# Adjusting the strain along [0001] under uniaxial stress to obtain a chosen uniaxial stress for AlN (wurtzite)

In this section I look for the strain along [0001] under uniaxial stress that brings the uniaxial stress of AlN (wurtzite) to -2.2 GPa, within 0.5 GPa, with calculations done in LAMMPS at the MEAM level. Only the settings -2, -1, +1 and +2 % were available for the runs.

The search begins at +1 %, where the result is 2.5 GPa. It is known that more stretching needs more tensile stress. As the current value was too high, this pointed towards -1 %, and that run returned -2.3 GPa. This value is sufficiently close to the target, and so no further runs were needed.